Among 14 crystals that contain gallium, a crystal is sought with an effective hole mass of 0.10 mₑ, within a tolerance of 0.02 mₑ. The effective hole mass of each candidate is calculated in turn with r2SCAN, using GPAW. The candidates, together with their minimum direct gaps from earlier calculations, are listed below.

| candidate | structure | minimum direct gap (eV) |
|---|---|---|
| Ga2HgS4 | Ama2 | 1.05 |
| CsGaCl3 | Fm-3m | 2.54 |
| Ga3InAs4 | Amm2 | 0.42 |
| Ga2CdS4 | spinel | 2.11 |
| AlGa4As5 | Cm | 1.26 |
| GaP | wurtzite | 1.74 |
| AlGa2SbP2 | I-4m2 | 0.92 |
| Ga3Ru | P4_2/mnm | 0.92 |
| AlGaIn2Sb4 | P-4m2 | 0.50 |
| AlGa2P3 | P3m1 | 2.37 |
| ZnGaInTe4 | I-4 | 1.41 |
| GaB5As6 | Pmm2 | 0.68 |
| GaN | zinc blende | 2.14 |
| AlGaCu2Te2Se2 | C2 | 0.87 |

Previous results for crystals that contain gallium indicate that the effective hole mass is mostly larger where the minimum direct gap is larger. This relation informs the selection.

The search begins with AlGaCu2Te2Se2, whose effective hole mass is calculated to be 0.27 mₑ.

Since the value exceeds the target, the next candidate should have a smaller minimum direct gap. The choice falls on AlGaIn2Sb4 (0.50 eV), which gives 0.08 mₑ.

The result matches the target of 0.10 mₑ, so this crystal is the one sought.